We look for a crystal among 8 crystals of space group P6_3/m whose Young's modulus is 36 GPa, to within 3 GPa. Candidates are calculated one by one with PET-OMat-S in UPET.

We already have the mean nearest-neighbour distance of every candidate from earlier calculations. These values are:

| candidate | mean nearest-neighbour distance (Å) |
|---|---|
| Ge3Sb4 | 2.75 |
| Si3N4 | 1.74 |
| Sr3GaN3 | 2.20 |
| TlFe3Se3 | 2.60 |
| Si3Sb4 | 2.66 |
| Si3P4 | 2.25 |
| Si3As4 | 2.42 |
| Sn3P4 | 2.55 |

We rely on a trend seen in earlier results for crystals of space group P6_3/m. Those with a larger mean nearest-neighbour distance mostly have a lower Young's modulus. The first candidate is Ge3Sb4, whose Young's modulus comes out at 23 GPa. Since the value falls short of the target, Si3Sb4 was taken next because of its smaller mean nearest-neighbour distance of 2.66 Å. The result is 26 GPa. The last two results, joined by a straight line, suggest a mean nearest-neighbour distance of about 2.36 Å. Among those left, Si3As4 (2.42 Å) is closest. The result is 47 GPa. A linear estimate from the last two results points to a mean nearest-neighbour distance of about 2.55 Å. The closest candidate left is Sn3P4, at 2.55 Å. It gives 37 GPa. So this is the crystal that was looked for, and no further candidates need to be checked.